A search among films with (11-20) faces for a chosen electron affinity

I sought, among 11 films with (11-20) faces, a crystal with an electron affinity of 1.98 eV within 0.10 eV. The electron affinity was computed with PBE0@PBE in GPAW, one candidate at a time. The crystal structures used here had previously been relaxed with PBE.

The following table summarises the band gap of each candidate, taken from calculations carried out earlier.

| candidate | crystal structure | film | band gap (eV) |
|---|---|---|---|
| Si3Ge(11-20) | P3m1 | 3.9 Å, H-capped | 4.3 |
| LaLu2YO6(11-20) | – | 8 Å, Y at the surface | 4.9 |
| LaYO3(11-20) | P3m1 | 3.8 Å | 5.1 |
| Al3As2P(11-20) | P3m1 | 8.0 Å | 2.6 |
| GaInP2(11-20) | R3m | 6.1 Å | 1.9 |
| NaBiF4(11-20) | R-3m | 6.2 Å | 6.0 |
| Sr3Hg2PbCl12(11-20) | – | 8 Å, Hg at the surface | 4.3 |
| BaHgO2(11-20) | R-3m | 4.2 Å | 4.9 |
| GaAlN2(11-20) | P3m1 | 4.8 Å | 3.5 |
| CsGeBr3(11-20) | R3m | 8.0 Å | 4.1 |
| Pb2SeS(11-20) | R-3m | 8.6 Å | 2.5 |

Earlier results for films with (11-20) faces show that those with a larger band gap mostly have a smaller electron affinity. I use this to guide the choice of the next candidate.

A first calculation, for LaLu2YO6(11-20), gives 1.20 eV. Too low. The next choice is therefore CsGeBr3(11-20), with a smaller band gap of 4.1 eV. Its result is 2.56 eV. Too high. The next choice is therefore Si3Ge(11-20), with a larger band gap of 4.3 eV. Its result is 2.04 eV. This is the crystal I was looking for, so the search ends here, after three runs.